Biaxial strain in the (001) plane as a control on the volume per atom of VAlAs2Br2 (I-4m2)

My aim in this section is to find the biaxial strain in the (001) plane at which VAlAs2Br2 (I-4m2) attains a volume per atom of 24.1 Å³, to within 0.1 Å³. The calculations were done with MACE-MPA-0, using MACE 0.3.16. Calculations are available only at the following settings: 0, +1, +2 and +3 %.

I started the search at 0 %, where the value comes out as 23.0 Å³. It is known that stretching a crystal usually gives it more volume. With the current value too low, this points me towards +1 %, where the result is 23.4 Å³.

Drawing a straight line through the two most recent points, I expect the target at about +2.8 %. The nearest setting I can use is +3 %, giving 24.1 Å³. This lies within the tolerance of the target, so I end the search here, after three runs.